Screening crystals with the Heusler structure that contain gold for a target volume per atom

The workflow calculates the volume per atom of 11 crystals with the Heusler structure that contain gold, one at a time. It stops when a result lies within 0.600 Å³ of 14.462 Å³. The calculations use MACE-MPA-0 in MACE. The following table lists the mean atomic mass of the candidates, which is already known.

```
candidate	mean atomic mass (u)
Sr2AuAs	111.8
Ca2AuAs	88.0
Ag2AuSn	132.9
Ni2AuGe	96.7
Cd2AgAu	132.4
Zn2NiAu	96.6
Ba2AuAs	136.6
Mg2AuAs	80.1
AgAuHg2	176.5
Ga2AgAu	111.1
Ni2AuSn	108.3
```

Earlier results cover crystals with the Heusler structure that contain gold. They show that a higher mean atomic mass mostly comes with a larger volume per atom. The workflow uses this to pick candidates.

The search starts with Ga2AgAu. The result is 18.169 Å³. The target is lower than this result. The next choice is Ni2AuGe, whose mean atomic mass is lower, at 96.7 u. It gives 13.531 Å³. The result lies below the target. The search moves to a higher mean atomic mass. The next candidate is Ni2AuSn, with 108.3 u. It yields 14.776 Å³. This crystal meets the tolerance. The search among candidates is complete.